We seek, among 13 crystals that contain titanium, one whose density of states near the Fermi level is 0.554 states/eV per atom within 0.030 states/eV per atom, calculating the density of states near the Fermi level of one candidate at a time with PBEsol in VASP 6.6.1. Values of mean nearest-neighbour distance from earlier calculations are as follows.

| candidate | structure | mean nearest-neighbour distance (Å) |
|---|---|---|
| YTiO3 | P6_3/mmc | 2.0324 |
| CaZrTi2O6 | Fm-3m | 2.0694 |
| TiTaCo3Ru3 | P4mm | 2.5620 |
| LuTi5 | P6/mmm | 2.7285 |
| TiWSi | P3m1 | 2.5673 |
| TiNbSi2 | Cmmm | 2.5601 |
| Ti3Ag5 | P4/mmm | 2.7881 |
| LaTiSi2 | Pmn2_1 | 2.6120 |
| Ti3NbSi4 | Pm | 2.4734 |
| HfTiSi2 | Pmmm | 2.6867 |
| La2Ti2TeO5 | P4/mmm | 2.2036 |
| ZrHfTiS6 | P3m1 | 2.4939 |
| Ti2MoSi6 | C222 | 2.5327 |

In earlier results for crystals that contain titanium, the density of states near the Fermi level is mostly higher where the mean nearest-neighbour distance is larger. This is used to select among the candidates.

For Ti2MoSi6, the first candidate, the density of states near the Fermi level is 0.290 states/eV per atom.

Below the target, so the choice moves to a larger mean nearest-neighbour distance. LuTi5 (2.7285 Å) gives 1.753 states/eV per atom.

The last two results, joined by a straight line, place the target near a mean nearest-neighbour distance of 2.5680 Å. TiWSi, with 2.5673 Å, comes nearest and gives 0.597 states/eV per atom.

A straight line through the last two results puts the target at a mean nearest-neighbour distance of about 2.5613 Å. Nearest among those left: TiTaCo3Ru3 (2.5620 Å), which gives 1.172 states/eV per atom.

With TiTaCo3Ru3, the result moved away from the target. The rule of thumb fails here, so mean nearest-neighbour distance is not the only factor. The search continues. Since the last result is too high, the next candidate has a smaller mean nearest-neighbour distance: TiNbSi2, at 2.5601 Å, giving 0.535 states/eV per atom.

This meets the target of 0.554 states/eV per atom, so the search ends with this crystal.